### Target volume per atom of Si3Ge2Sn (P3m1): search over strain along [1-100] under uniaxial stress

For Si3Ge2Sn (P3m1), the strain along [1-100] under uniaxial stress is to be found at which the volume per atom equals 23.448 Å³ to within 0.010 Å³. The question is answered by calculations with PET-MAD-S 1.6, using UPET. No settings other than 0, +0.75, +1.5 and +2.25 % were considered in the calculations.

The first run, at +0.75 %, gives 23.363 Å³. The next run used +2.25 %, which gave 23.548 Å³. This setting was chosen on the side indicated by physics, since stretching a crystal usually gives it more volume and the preceding value was too low. The last two runs, joined by a straight line, place the target at about +1.44 %. At +1.5 %, the nearest setting available, 23.455 Å³ is obtained. The target 23.448 Å³ is thereby reached within the tolerance, and no further runs were made.